### Finding a target band gap among crystals that contain arsenic

Search among 11 crystals that contain arsenic for a band gap of 0.385 eV, tolerance 0.030 eV. Each candidate run separately with revPBE+D3(BJ) in CP2K. Structures were relaxed beforehand with a different method, PBEsol. Mean atomic mass is already known for every candidate. Listed below.

| candidate | structure | mean atomic mass (u) |
|---|---|---|
| Al2Ga2In2SbAs5 | C2 | 77 |
| AlGaInAs3 | Imm2 | 73 |
| Ca3Hg3AsP2 | P-6 | 95 |
| Al5SbAs4 | R3m | 56 |
| AlGaInSb2As | C2 | 88 |
| AlInBAs3 | Imm2 | 63 |
| Si2As3PO14 | P1 | 27 |
| AlIn2As3 | I-4m2 | 80 |
| In4Sb3As | P-43m | 112 |
| Ga4Sb3As | P-43m | 90 |
| Al4GaSbAs4 | R3m | 60 |

Earlier results on crystals that contain arsenic: as the mean atomic mass rises, the band gap mostly falls. A higher mean atomic mass usually means a smaller band gap. This guides which candidate to try.

First calculation, AlGaInAs3: 0.544 eV. Over target, so higher mean atomic mass next. Candidate Al2Ga2In2SbAs5, mean atomic mass 77 u. Result: 0.361 eV. So this crystal meets the target of 0.385 eV. Search finished after two runs.